Sheets that contain selenium: crystal with a given electron affinity

Question: which of the 9 sheets that contain selenium has an electron affinity of 4.35 eV, within 0.05 eV? The electron affinity is calculated with LDA in SIESTA, one candidate at a time. All structures were first relaxed with r2SCAN+D3(BJ).

Earlier calculations give the following values of band gap for the candidates.

| candidate | form | band gap (eV) |
|---|---|---|
| Zr2Hf3SeS9 | single layer | 0.94 |
| Sb4Se3S3 | 2 layers | 0.90 |
| Sn3Se2S4 | 2 layers | 0.84 |
| WSeS | 2 layers | 1.36 |
| In2TeSe | single layer | 1.37 |
| In2Se3 | 2 layers | 0.79 |
| ZrHf4Se10 | single layer | 0.56 |
| ZrHf2TiSe8 | 2 layers | 0.16 |
| Mo2Se3S | 2 layers | 0.99 |

Earlier results for sheets that contain selenium show that those with a larger band gap mostly have a smaller electron affinity. This guides the choice among the candidates. Starting with Sn3Se2S4, the electron affinity comes out as 5.47 eV. Above the target, so the choice moves to a larger band gap. WSeS (1.36 eV) gives 4.00 eV. Too low. Next candidate, smaller in band gap: Zr2Hf3SeS9 (0.94 eV), with 5.37 eV. Since the last result is too high, the next candidate has a larger band gap: Mo2Se3S, at 0.99 eV, giving 4.16 eV. No crystal found. The band gap sought lies between 0.94 eV and 0.99 eV, as follows from the results so far and the rule guiding the search. None of the remaining untried candidates has a band gap there. Closest value: 4.16 eV, for Mo2Se3S.